## Finding the strain along [1-100] under uniaxial stress that gives BN (P6_3/mmc) a target maximum zone-centre phonon frequency without LO shift

We search for the strain along [1-100] under uniaxial stress that brings the maximum zone-centre phonon frequency without LO shift of BN (P6_3/mmc) to 1244.69 cm⁻¹ ± 2.00 cm⁻¹. All runs use GFN1-xTB in tblite 0.8.0. Runs are possible only at -0.8, 0, +0.8 and +1.6 %.

The first run, at 0 %, gives 1254.70 cm⁻¹. The result exceeds the target. With one point the direction is unknown, so we try -0.8 %, which gives 1278.30 cm⁻¹. The last step went the wrong way. The next run is at +0.8 %, on the other side. It gives 1243.73 cm⁻¹. This is within the tolerance, so the search ends. For exactly 1244.69 cm⁻¹, interpolation between runs gives a setting of about +0.730 %.